Goal: a volume per atom of 24.783 Å³ for Sc2GeTe2Se2 (Imm2), within 0.100 Å³, by adjusting the pressure. All runs use MACE-MPA-0 in MACE. Only the following settings can be used for a run: 0, 1, 2, 3 and 4 GPa.

My first run is at 3 GPa and gives 25.254 Å³. At this point the result was too high. It is known that pressure lowers the volume per atom, so the next run used 4 GPa and gave 24.839 Å³. The search is complete after two runs, as the result falls within the tolerance.